Which pressure gives BaSrZrTiO6 (Pmmm) a mean nearest-neighbour distance of 2.1669 Å, within 0.0020 Å? We address this with PBE calculations in VASP. Calculations are available only at 0, 2, 4, 6 and 8 GPa.

The initial setting is 0 GPa. It yields 2.1856 Å.

The current result is too high. It is known that pressure usually brings the atoms closer together. This points to 4 GPa, which yields 2.1676 Å. The search is complete after two runs, as this result lies within the tolerance.